**Screening crystals of two elements for a specified mean nearest-neighbour distance**

It was to be found which of 9 crystals of two elements reaches a mean nearest-neighbour distance of 2.683 Å, within 0.010 Å. For this, the candidates were calculated one at a time with r2SCAN, using the unnamed plane-wave code. Known values of the mean atomic mass for all candidates are listed below.

```
candidate	structure	mean atomic mass (u)
VGa	Cmcm	60
VMo2	I4/mmm	81
V3Ge	Pm-3n	56
Ir3W	P6_3/mmc	190
Ta3C2	R-3m	113
Si3As4	P6_3/m	55
AuPd2	fluorite	137
VPt2	Immm	147
Si7Ge	Cm	34
```

The candidates were chosen with the help of earlier results for crystals of two elements, in which a higher mean atomic mass mostly goes together with a larger mean nearest-neighbour distance.

1. The first candidate taken was VGa, and its mean nearest-neighbour distance came out as 2.528 Å.
2. Too low a result was obtained, and the next candidate, Ta3C2, was picked for its higher mean atomic mass of 113 u. Its result is 2.189 Å.
3. The result for Ta3C2 moved away from the target, against the rule of thumb, so the mean atomic mass is not all that counts. The search was continued. To bring the result up, VPt2 was taken next, as its mean atomic mass of 147 u is higher. It gave 2.688 Å.

With this value the target of 2.683 Å is reached within the tolerance, and this crystal was taken as the answer after three runs.